# Tuning the electronic permittivity of ZnSe (zinc blende) by share of Zn replaced by Be

The aim is to find the share of Zn replaced by Be at which the electronic permittivity of ZnSe (zinc blende) reaches 6.16, within 0.04. This is determined with r2SCAN calculations in the unnamed plane-wave code. Runs are available at 0, 25, 50, 75 and 100 % and at no intermediate or further settings.

At 75 %, the first calculation gives 5.77. This is too low. Since one run does not show which direction to go, a second run is made at 50 %. It gives 5.97.

From the last two runs, a linear estimate gives roughly 26 %. The next run is therefore at 25 %, the nearest possible setting, and gives 6.17. This is sufficiently close to the target of 6.16, so the search ends after three runs.